Which share of Ga replaced by In brings the lattice parameter c of AlGa3O6 (Cm) to 5.97 Å? We accept results within 0.01 Å. Each run is done with VASP at the PBEsol level. The list of possible settings is fixed: 0, 33.3, 66.7 and 100 %. Runs at other settings are not possible.

The first run, at 0 %, gives 5.77 Å. The opening run used one end of the settings. Its value is below what we want. Only the settings on one side can help now. With 33.3 %, the result is 5.90 Å. A straight line through the last two runs reaches the target at about 51 %. The nearest available setting is 66.7 %, which gives 5.97 Å. That is within the tolerance of the target. The search ends here.

Below is a record of each run. The first row is the first run made.

\begin{tabular}{lr}
\hline
share replaced (\%) & c (Å) \\
\hline
0 & 5.77 \\
33.3 & 5.90 \\
66.7 & 5.97 \\
\hline
\end{tabular}